**Screening crystals that contain aluminium for a specified volume per atom**

The volume per atom of 10 crystals that contain aluminium is calculated one candidate at a time, with r2SCAN+rVV10 in VASP, until one reaches 8.5 Å³ within 0.6 Å³. Each candidate is listed with its known mean atomic mass:

```
candidate   structure  mean atomic mass (u)
Al4TeSe2S        P3m1                  53.2
Al3InB2N6          Cm                  25.1
AlBAsN            R3m                  31.7
Hf2AlN       P6_3/mmc                  99.5
Nb2Al3Ir     P6_3/mmc                  76.5
Sc3Al2InN6         C2                  32.3
AlGaSbAs         Pmm2                  73.3
ScAlIn2N4          Cm                  44.7
TiAl4Ni          Amm2                  35.7
AlBN2             R3m                  16.5
```

Within crystals that contain aluminium, earlier results show mean atomic mass and volume per atom mostly rising together, a higher mean atomic mass with a larger volume per atom. This guides the search. For Hf2AlN, the first candidate, the volume per atom is 15.5 Å³. The value lies above the target, so AlGaSbAs is chosen for its lower mean atomic mass, 73.3 u. It yields 25.7 Å³. Contrary to the rule of thumb, the result for AlGaSbAs moved away from the target, which shows that mean atomic mass is not all that counts. Since the result was too high, we chose AlBN2, with a lower mean atomic mass of 16.5 u. It gave 8.2 Å³. That is close enough to the target, and this crystal is the one looked for.